### Which of the crystals that contain nitrogen has the wanted elastic constant C11

Question: which of 9 crystals that contain nitrogen has an elastic constant C11 of 131 GPa, within 10 GPa? We calculate the elastic constant C11 with PBE in VASP, one candidate at a time.

Earlier calculations give the formation energy for each candidate, as follows.

```
candidate          formation energy (eV/atom)
Zn3Si2GeN6 (P31m)                      −0.307
GaInN2 (P3m1)                          −0.112
RbMgScN2 (P-4m2)                       −0.796
TaN (I4_1md)                           −1.119
MgHg2N2 (P-3m1)                         0.637
ScAlN2 (R-3m)                          −1.488
HfCrN2 (P4/mmm)                        −1.112
GaAlN2 (P-4m2)                         −0.924
ZrWN (P3m1)                            −0.634
```

The choice is guided by earlier results for crystals that contain nitrogen, in which a higher formation energy mostly meant a lower elastic constant C11. ScAlN2 first. Its elastic constant C11 is 449 GPa. Too high. So next a crystal with a higher formation energy: Zn3Si2GeN6, whose formation energy is −0.307 eV/atom. It gives 277 GPa. Since that is too high, we pick a crystal with a higher formation energy, namely GaInN2 at −0.112 eV/atom. It gives 231 GPa. Too high, so we go to a higher formation energy: MgHg2N2 (0.637 eV/atom), which gives 134 GPa. That matches the target of 131 GPa, so this crystal is the one, found after four runs.